**Minimum direct gap of ZnSiN2 (P3m1) as a function of thickness of a film with (11-20) faces**

At what thickness of a film with (11-20) faces does the minimum direct gap of ZnSiN2 (P3m1) come to 0.990 eV, within 0.010 eV? Calculations with PBEsol in SIESTA 5.4.2 answer this. Structures had previously been relaxed with PBE. Results are available solely for 4.6, 7.7, 10.7 and 13.8 Å.

Initially, at 13.8 Å, the value is 0.906 eV. The next run uses 7.7 Å and gives 1.116 eV. It lies on the only remaining side, because the first run, at an extreme setting, was too low. With the target bracketed by 7.7 Å and 13.8 Å, a run at 10.7 Å yields 0.991 eV. This is within the tolerance of the target, and the search ends.

The runs are tabulated below in order of execution.

| thickness (Å) | minimum direct gap (eV) |
|---|---|
| 13.8 | 0.906 |
| 7.7 | 1.116 |
| 10.7 | 0.991 |